At which share of Ni replaced by Pd does Ni (fcc) have a mean nearest-neighbour distance of 2.6448 Å, within 0.0200 Å? To find out, we run PBEsol calculations in the unnamed plane-wave code at several settings. Here the available settings are 0, 25, 50, 75 and 100 %, and results exist for no others.

Starting at 0 %, the result is 2.4489 Å. We started at one end of the available settings, and the value there is too low. Only the settings on the opposite side can help, so the next run uses 50 % and yields 2.5902 Å. A linear estimate based on the last two runs gives about 69 %. The nearest possible setting, 75 %, yields 2.6816 Å. No available setting meets the tolerance. The settings 50 % and 75 % are neighbours and their results bracket 2.6448 Å, but both miss it by too much. The best we can offer is 75 %, which gives 2.6816 Å, while linear interpolation between the two places the target at roughly 65 %.

For reference, all of these runs are collected in the following table in the order they were made.

```
share replaced (%)  mean nearest-neighbour distance (Å)
0                                                2.4489
50                                               2.5902
75                                               2.6816
```